### Picking a crystal from crystals of space group P4/mmm by its volume per atom

The question is which of 10 crystals of space group P4/mmm has a volume per atom of 12.2 Å³, within 0.1 Å³. I calculated candidates one at a time using CHGNet 0.3.0+D3(BJ) in the chgnet package.

The table below lists the mean atomic mass of each candidate, which was already known.

| candidate | mean atomic mass (u) |
|---|---|
| Sr2TiSnO6 | 44 |
| BaCaTi2O6 | 37 |
| Sr2ZrSnO6 | 48 |
| Ba2ZrTiO6 | 51 |
| TiSnPb2O6 | 68 |
| Sr2NbAlO6 | 39 |
| Cs2ScAgCl6 | 63 |
| GaAlN2 | 31 |
| BaSrTi2O6 | 42 |
| Ca2TiSnO6 | 34 |

Among crystals of space group P4/mmm, a higher mean atomic mass has mostly gone with a larger volume per atom in earlier results, so I let that guide which candidate to try.

I began with Cs2ScAgCl6 and got 29.1 Å³. Above the target, so I went to a lower mean atomic mass. GaAlN2 (31 u) gives 8.9 Å³. By a straight line through the two latest results, the target lies near a mean atomic mass of 36 u. So next is BaCaTi2O6, at 37 u: 12.2 Å³. This crystal is the match, and the search is finished after three runs.